## Share of Te replaced by Se needed to reach a target lattice parameter b in WMoTe4 (single layer)

The task is to find the share of Te replaced by Se at which WMoTe4 (single layer) has a lattice parameter b of 6.009 Å, to within 0.010 Å. The calculations use PET-MAD-S 1.6 in UPET. The runs were limited to 0, 37.5, 50, 75 and 100 %, and any answer has to be chosen from among these settings.

The search starts at 75 %, and the value there is 5.866 Å. That lies too low. To learn which way the value moves, a second run is made at 100 %. It gives 5.779 Å.

A straight line through the last two runs reaches the target at about 34 %. The nearest available setting is 37.5 %, which gives 6.033 Å. The target lies between the results at 37.5 % and 75 %, so the next run is at 50 %, between the two. It gives 5.977 Å. The target of 6.009 Å lies between the results for 37.5 % and 50 %, which are neighbouring settings, but neither result is within the tolerance. The closer of the two is 37.5 %, at 6.033 Å. A straight line between the two results reaches the target at about 43 %.